Aim: to find which of 11 crystals that contain lead has a transverse speed of sound of 2.574 km/s, within 0.050 km/s. The transverse speed of sound is calculated with PET-MAD-S 1.6 in UPET 0.3.1, one candidate at a time.

For each candidate the mean atomic mass is known in advance. The table gives these values.

```
candidate	structure	mean atomic mass (u)
PtPb2	fluorite	203
Si4PbC5	I-4	38
Sr3PbF8	Cmmm	52
CaPbF4	P4/mmm	54
Ta2SiGe2PbC2	P2	96
Si3Pb3N8	R3	58
Si2Ge3Pb	Imm2	80
Nb6AlPb	Pm-3	99
Pb2NCl	R-3m	116
CaPb3F8	Pm-3m	68
SnPb3	P-4m2	185
```

Within crystals that contain lead, the mean atomic mass and the transverse speed of sound have so far tended to move in opposite directions, those with a higher mean atomic mass mostly having a lower transverse speed of sound. This informs the selection.

PtPb2 is calculated first, giving a transverse speed of sound of 1.348 km/s. This is too low, so a crystal with a lower mean atomic mass is taken next: Pb2NCl, with 116 u. It gives 1.329 km/s. Deviation from the rule for Pb2NCl: result further from target. The mean atomic mass is not all that counts. Search continued. Since the value lies below the target, CaPbF4 is chosen for its lower mean atomic mass of 54 u. Its result is 2.281 km/s. The result falls short of the target. The next candidate therefore has a lower mean atomic mass: Si4PbC5 (38 u), which gives 5.224 km/s. Estimate (straight line through the last two results): mean atomic mass about 52 u. Nearest remaining: Sr3PbF8 (52 u). Result: 2.524 km/s. The result matches the target of 2.574 km/s, so this crystal is the one looked for, found after five runs.